To settle which share of As replaced by P yields a volume per atom of 24.385 Å³ for Al4Ga2Sb3As3 (Pm), within 0.070 Å³, a series of PBEsol calculations was run in the unnamed code. Because runs can only be performed at 0, 33.3, 66.7 and 100 %, the question comes down to choosing among these settings.

The first run, at 66.7 %, gives 24.832 Å³. That is too high, but a single run does not reveal which way to go, so a second run follows at 33.3 %. It gives 25.293 Å³. A straight line through the last two runs reaches the target at about 99 %. The nearest available setting is 100 %, which gives 24.376 Å³. This is within the tolerance of the target value, so no further runs are needed.